Which of the crystals of space group R3m has the wanted band gap

We have 11 crystals of space group R3m and want one whose band gap is 1.72 eV, plus or minus 0.06 eV. One candidate at a time, we calculate it with GLLB-SC in GPAW. Before these calculations, the crystal structures had already been relaxed with PBE.

The mean atomic mass of every candidate is known in advance, so here it is.

\begin{tabular}{lr}
\hline
candidate & mean atomic mass (u) \\
\hline
ZrSiC2 & 35.8 \\
MgCdTeS & 74.1 \\
In2O3 & 55.5 \\
PbTiO3 & 60.6 \\
HgPbS2 & 118.0 \\
Tl3SbTe3 & 159.7 \\
SnPbTeS & 121.4 \\
Zn2TeSe & 84.3 \\
MgHgSe2 & 95.7 \\
TiSiC2 & 25.0 \\
SiSnC2 & 42.7 \\
\hline
\end{tabular}

Among crystals of space group R3m, a higher mean atomic mass has mostly gone with a smaller band gap in earlier results, so we can use the mean atomic mass as a guide.

1. For the first run we take SnPbTeS and get 0.65 eV.
2. The result is below the target, so we pick a crystal with a lower mean atomic mass, namely MgCdTeS at 74.1 u, and get 2.02 eV.
3. The linear estimate says a mean atomic mass of about 84.5 u. The best match left is Zn2TeSe, with 84.3 u, and it comes out at 1.01 eV.

We've now done three runs, and it's worth stepping back. The pattern in the results, together with the search rule, points to a mean atomic mass between 74.1 u and 84.3 u. When we check the candidates we haven't run yet, none of them has a value there. So we stop here without a match, and the closest result remains 2.02 eV for MgCdTeS.